# Identifying one of the crystals that contain gallium with a specified minimum direct gap

Target for this search: a minimum direct gap of 1.7 eV, within 0.1 eV, among 12 crystals that contain gallium. The candidates are calculated one by one with PBEsol+D3(BJ) in VASP 6.6.1. The table below lists the mean nearest-neighbour distance of the candidates, taken from previous calculations.

| candidate | structure | mean nearest-neighbour distance (Å) |
|---|---|---|
| AlGa2P3 | P6_3mc | 2.337 |
| GaAlAs2 | P3m1 | 2.430 |
| GaAlSb2 | Pmn2_1 | 2.623 |
| AlGa2As3 | Imm2 | 2.430 |
| AlGa2As3 | P3m1 | 2.429 |
| GaAlN2 | Pmn2_1 | 1.892 |
| GaBP2 | P-4m2 | 2.086 |
| GaAlSb2 | P-4m2 | 2.629 |
| GaAs | zinc blende | 2.427 |
| AlGa2As3 | P6_3mc | 2.429 |
| AlGa2N3 | P6_3mc | 1.908 |
| GaSe | P6_3/mmc | 2.428 |

The choice is guided by a trend seen in earlier results for crystals that contain gallium: where the mean nearest-neighbour distance is larger, the minimum direct gap is mostly smaller. The search began with GaAlN2. Its minimum direct gap came out as 3.0 eV. Too high. Following the rule of thumb, AlGa2P3 was chosen next for its larger mean nearest-neighbour distance of 2.337 Å, and it gave 1.6 eV. The result matches the target of 1.7 eV, so this is the crystal that was looked for. The search took two runs.